Which thickness of a film with (100) faces brings the mean nearest-neighbour distance of NiPb3P4 (I-42m) to 2.393 Å, give or take 0.001 Å? The calculations below, done with PBE in the unnamed code, settle it. The available runs are at 5.9, 8.9, 11.9 and 14.8 Å, and computing at any other setting was not possible.

First try: 11.9 Å, which gives 2.388 Å. That is too low, and one run doesn't show which way to go, so the second run is at 14.8 Å. It gives 2.386 Å. Wrong direction. Going to the other side, at 5.9 Å, gives 2.400 Å. The runs at 5.9 Å and 11.9 Å fall on either side of the target. Going to 8.9 Å, between the two, gives 2.393 Å. With that, the target is met within tolerance and no further runs are needed.